### The longitudinal speed of sound across crystals of space group P-43m: looking for a given value

There are 13 crystals of space group P-43m to choose from. The target is a longitudinal speed of sound of 4.808 km/s, with a tolerance of 0.200 km/s. The candidates are calculated one after another with SevenNet-0 in SevenNet 0.13.0.

Earlier calculations give the mean nearest-neighbour distance for every candidate. We collect them in the following table.

| candidate | mean nearest-neighbour distance (Å) |
|---|---|
| Al3InP4 | 2.41 |
| Be4Te3O | 1.99 |
| GaIn3P4 | 2.48 |
| Ga4As3P | 2.44 |
| GaB3P4 | 2.04 |
| Zn4Se3S | 2.43 |
| GaIn3Sb4 | 2.78 |
| In4Bi3As | 2.83 |
| ZnCd3S4 | 2.46 |
| Na3Li4AgS4 | 2.66 |
| V4Fe4BiSb3 | 2.51 |
| Hg4Se3S | 2.65 |
| Al4AsP3 | 2.40 |

We use a trend to guide the search. For crystals of space group P-43m, earlier results link a larger mean nearest-neighbour distance to a lower longitudinal speed of sound in most cases.

For the first run, I chose GaIn3Sb4. Its calculated longitudinal speed of sound is 3.151 km/s.

The result falls short of the target. The next crystal needs a smaller mean nearest-neighbour distance. V4Fe4BiSb3 fits this with 2.51 Å. Its result is 3.944 km/s.

Since the value is too low, the search moves to a smaller mean nearest-neighbour distance. The next candidate is Al4AsP3, with 2.40 Å. It gives 7.016 km/s.

Following a linear estimate, the target should lie at a mean nearest-neighbour distance of about 2.48 Å. No remaining crystal is closer to this than GaIn3P4, at 2.48 Å. Its result is 4.625 km/s.

The target of 4.808 km/s is met within the tolerance. The search over crystals took four runs.